The goal is a mean nearest-neighbour distance of 2.162 Å for ZrO (P-62m), with a tolerance of 0.002 Å. We vary the pressure and calculate each case with PBEsol in SIESTA. Only a fixed set of settings can be run: 0, 5, 10, 15 and 20 GPa.

The search begins at 10 GPa, and this run gives 2.151 Å. Here the result is too low. Since pressure usually brings the atoms closer together, we can tell where to look rather than guess. The next run uses 5 GPa, and it yields 2.163 Å. This meets the target of 2.162 Å within the tolerance. The search took two runs. Between the runs, an interpolation places exactly 2.162 Å at about 5.42 GPa.